Which thickness of a film with (11-20) faces brings the surface energy of Al2CO (R3m) to 1.447 J/m², within 0.008 J/m²? PBEsol calculations in VASP 6.6.1 are made at several settings to find out. Runs are available only at 4.8, 6.5, 8.1 and 9.7 Å.

A first calculation at 4.8 Å yields 1.611 J/m². The starting setting lay at the limit of the range, and its value exceeded the target. All remaining candidates lay on one side of it. 6.5 Å was tried next and gave 1.472 J/m². Since the target was not yet reached, the search goes further to 8.1 Å, which gives 1.464 J/m². Still short of the target after a step in the right direction, the search moves on to 9.7 Å: 1.442 J/m². The target of 1.447 J/m² is met within the tolerance, and the search is complete.